This section asks what biaxial strain in the (0001) plane brings the mean nearest-neighbour distance of Al4GaInSb6 (P3m1) to 2.705 Å. A tolerance of 0.001 Å applies, and the calculations use PBE in VASP. The accessible settings are limited to -0.8, 0, +0.8 and +1.6 %.

The initial run is made at -0.8 % and gives 2.701 Å.
The value so far is too low. It is known that stretching a crystal usually moves its atoms apart. The next run therefore uses +0.8 %, which gives 2.708 Å.
A linear estimate based on the two most recent runs gives about +0.11 %. The nearest setting available is 0 %, and the result there is 2.705 Å.
This lies within the tolerance of the target, and the search ends.